Using UPET 0.3.1 with PET-OMat-S, we search for the biaxial strain in the (001) plane at which the volume per atom of AlInSbP (Pmm2) comes to 27.465 Å³ within 0.050 Å³. Runs can be carried out at -2, -1, 0, +1 and +2 % but not in between or beyond these settings.

The first run, at +1 %, gives 28.252 Å³. So far the value is too high. Since stretching a crystal usually gives it more volume, the next run moves to the side that this points to, with 0 %, and gives 27.988 Å³. A linear estimate from the last two results puts the target near -2.0 %. We therefore run at -2 %, the closest available setting, and obtain 27.448 Å³. This is close enough to the target of 27.465 Å³, within the tolerance, and the search ends after three runs.

The runs discussed so far are gathered below, listed in the sequence in which they were done.

| strain (%) | volume per atom (Å³) |
|---|---|
| 1 | 28.252 |
| 0 | 27.988 |
| -2 | 27.448 |